## The strain along [001] under uniaxial stress that gives Co3S4 (Fd-3m) a chosen volume per atom

At which strain along [001] under uniaxial stress does the volume per atom of Co3S4 (Fd-3m) reach 14.385 Å³? A deviation of 0.009 Å³ is allowed. The runs use MACE-MPA-0 in MACE 0.3.16. The settings at which a calculation may be performed are restricted to -1.5, -0.75, 0, +0.75 and +1.5 %.

Start at 0 %. The result is 14.289 Å³. So far the result was too low. It is known that stretching a crystal usually gives it more volume. That pointed to +1.5 % as the next setting. The run gave 14.383 Å³. This result is within the tolerance. In total the search used two runs.